Among 13 films with (100) faces, a crystal with an electron affinity of 3.82 eV ± 0.10 eV is sought. Candidates are calculated one by one with r2SCAN in VASP. All structures had been relaxed with PBEsol before these calculations. Values of the band gap from earlier calculations are given for each candidate in the table below.

```
candidate         crystal structure    film  band gap (eV)
GaIn4Sb5(100)                  Imm2   9.1 Å          0.904
HfO2(100)                  P4_2/nmc   3.6 Å          4.379
AlGaInBiSb4(100)                I-4   6.4 Å          0.830
Bi2SeO2(100)                 I4/mmm   7.7 Å          1.714
ZrO2(100)                  P4_2/nmc  10.8 Å          3.990
La2Si3N4O3(100)             P-42_1m   7.8 Å          2.094
TiVO4(100)                  P-42_1m   9.1 Å          0.304
AlGa4P5(100)                  I-4m2   3.9 Å          2.197
MgSiN2(100)                  Pna2_1  13.2 Å          2.703
ZrSiO4(100)                   I-4m2   9.3 Å          3.254
SnO2(100)                  P4_2/mnm   4.8 Å          2.237
Pb2SeS(100)                  P4/nmm   8.6 Å          1.281
Al4GaAs5(100)                   I-4   9.0 Å          0.696
```

Among films with (100) faces, a larger band gap mostly goes with a smaller electron affinity, according to earlier results. The choice of the next candidate follows this trend.

ZrSiO4(100) is taken first. Result: 2.35 eV. This is too low, so a crystal with a smaller band gap is next: Bi2SeO2(100), with a band gap of 1.714 eV. It gives 3.30 eV. By a linear estimate, the target corresponds to a band gap of roughly 0.871 eV. Of those left, GaIn4Sb5(100), at 0.904 eV, is the closest and yields 3.85 eV. This crystal satisfies the tolerance for the target value 3.82 eV, which ends the search after three runs.